# Searching point defects in crystals that contain aluminium for a target maximum gap near the Fermi level

One at a time, 11 point defects in crystals that contain aluminium are calculated with r2SCAN in VASP until one shows a maximum gap near the Fermi level of 2.20 eV, within 0.10 eV.

For each candidate, earlier calculations give the distance to the site's neighbours shown in the table.

```
candidate   crystal structure                      defect  mean distance to neighbours (Å)
AlIn5As4P2               Pmm2  Zn-doped, cell of 24 atoms                           2.4456
Al2SiO5                  Pnma   N-doped, cell of 32 atoms                           1.7079
AlInSbP                  P3m1  Zn-doped, cell of 36 atoms                           2.5492
ScAl2N3                    Cm                     5.56% C                           2.0433
AlIn5As2P4               P3m1  Te-doped, cell of 48 atoms                           2.8560
TaNbAl2O8                  Cm                     4.17% P                           2.3410
AlAs              zinc blende  In-doped, cell of 32 atoms                           2.6094
Al5GaAs6                 P3m1                       5% Si                           2.4153
AlAgS2                  I-42d  Pb-doped, cell of 32 atoms                           2.6601
GaAl3N4                    Pm  Mg-doped, cell of 32 atoms                           2.0412
Ga3AlAs4                   Cm                      25% Se                           2.5339
```

Since earlier results for point defects in crystals that contain aluminium show a larger distance to the site's neighbours mostly going with a smaller maximum gap near the Fermi level, the candidates are chosen accordingly. Calculated first, In-doped AlAs gives 1.80 eV. That is too low, so a crystal with a smaller distance to the site's neighbours comes next: Ga3AlAs4 with 25% Se, whose distance to the site's neighbours is 2.5339 Å. It gives 0.51 eV. With Ga3AlAs4 with 25% Se, the result moved further from the target, against the guide, so the distance to the site's neighbours alone does not settle the matter. The search goes on. With the result below the target, Mg-doped GaAl3N4 is chosen for its smaller distance to the site's neighbours of 2.0412 Å. It gives 4.02 eV. On a straight line through the two latest results, the target lies near a distance to the site's neighbours of 2.2967 Å. Among the remaining candidates, TaNbAl2O8 with 4.17% P (2.3410 Å) is closest and yields 1.57 eV. The value falls short, so the choice falls on a smaller distance to the site's neighbours: ScAl2N3 with 5.56% C (2.0433 Å) yields 2.26 eV. This ends the search: ScAl2N3 with 5.56% C gives 2.26 eV, after five runs.